### Tuning the strain along the line at right angles to a shortest lattice vector under uniaxial stress to reach a chosen minimum direct gap for WSeS (single layer)

Task: find the strain along the line at right angles to a shortest lattice vector under uniaxial stress that gave WSeS (single layer) a minimum direct gap of 1.616 eV, to within 0.007 eV. The calculations were done with PBEsol in VASP. Runs could be carried out only at 0, +1, +2 and +3 %, so the search was restricted to these settings.

We began at 0 % and obtained 1.706 eV.

With the first run at the end of the available range and its result too high, every remaining candidate lay on one side. We took +2 % next and obtained 1.618 eV. This was within the tolerance of the target, and the search ended after two runs.